### Finding the thickness of a film with (001) faces at which YP (rock salt) reaches a target work function

We want a work function of 3.91 eV for YP (rock salt), within 0.01 eV. The setting to change is the thickness of a film with (001) faces. All runs are r2SCAN calculations in the unnamed code. The choice is limited to 8.4, 11.2, 14 and 16.8 Å. A run at a setting in between is not possible.

The first run, at 16.8 Å, gives 4.04 eV. The first run used the setting at one end of the range, and its result was too high. Only settings on one side remain. The next run uses 11.2 Å and gives 3.91 eV. This is close enough to 3.91 eV. The search ends after two runs.